Among 8 crystals of space group P6_3/mmc, which one has an effective electron mass of 0.289 mₑ, to within 0.020 mₑ? Candidates are calculated one after the other with r2SCAN+D3(BJ) in VASP.

For all candidates, the band gap has already been calculated. The values are collected below.

| candidate | band gap (eV) |
|---|---|
| PF5 | 8.46 |
| WS2 | 1.12 |
| MoSe2 | 0.96 |
| InS | 1.30 |
| InTe | 0.69 |
| InSe | 0.87 |
| MoS2 | 1.00 |
| GaInS3 | 0.43 |

Among crystals of space group P6_3/mmc, a larger band gap has mostly been found together with a larger effective electron mass in earlier results, and the search is directed accordingly.

The search begins with MoSe2. Its effective electron mass is calculated to be 0.578 mₑ.

The value lies above the target. The search therefore moves to GaInS3, whose band gap of 0.43 eV is smaller, and obtains 0.086 mₑ.

On a linear estimate from the last two results, the target corresponds to a band gap of about 0.65 eV. The candidate nearest to this is InTe, at 0.69 eV, and the calculation gives 0.282 mₑ.

This is the crystal that was sought, and the search concludes here.